Biaxial strain in the (11-20) plane and the volume per atom of HfNb2CN2 (P3m1)

We seek the biaxial strain in the (11-20) plane for which the calculated volume per atom of HfNb2CN2 (P3m1) equals 11.35 Å³ within 0.03 Å³. All runs use r2SCAN in VASP. Calculations are available only at the following settings: -2, -1, 0, +1 and +2 %.

At -1 %, the starting point, the result is 11.07 Å³. The value so far is too low. Since stretching a crystal usually gives it more volume, the next setting is +1 %, which gives 11.35 Å³. The result lies within the tolerance of the target value, and the search stops after two runs.